## Selecting from films that contain zinc by ionisation energy

Which of 10 films that contain zinc has an ionisation energy of 5.61 eV, to within 0.09 eV? We calculate the ionisation energy with LDA in GPAW, one candidate at a time. The crystal structures used here had been relaxed beforehand with PBEsol.

We start from values of band gap that were already calculated for every candidate:

```
candidate       crystal structure                     film  band gap (eV)
Zn2SeO(110)                     –    8 Å, O at the surface            0.5
ZnBeTeS(010)                   Cm                    7.7 Å            2.5
BaZnAsF(100)               P4/nmm                    4.2 Å            0.9
ZnGeN2(010)                Pna2_1                    9.6 Å            1.7
Zn3Se2S(100)               Cmc2_1                    5.9 Å            2.4
MgZnSe2(11-20)               P3m1                    8.2 Å            2.3
ZnBeO2(110)                 I-42d                    6.0 Å            2.7
MgZnO2(001)                     –  12 Å, Zn at the surface            1.2
Zn2TeSe(11-20)               P3m1                   10.3 Å            1.6
KZnP(11-20)                     –    8 Å, K at the surface            1.2
```

To choose the next candidate, we use a trend seen in earlier results for films that contain zinc: where the band gap is larger, the ionisation energy is mostly higher as well.

1. The first candidate is Zn3Se2S(100), and its ionisation energy comes out as 6.29 eV.
2. The value lies above the target. Moving to a smaller band gap, we calculate Zn2TeSe(11-20), whose band gap is 1.6 eV, and get 5.57 eV.

The search is finished, since this crystal comes close enough to 5.61 eV. It took two runs.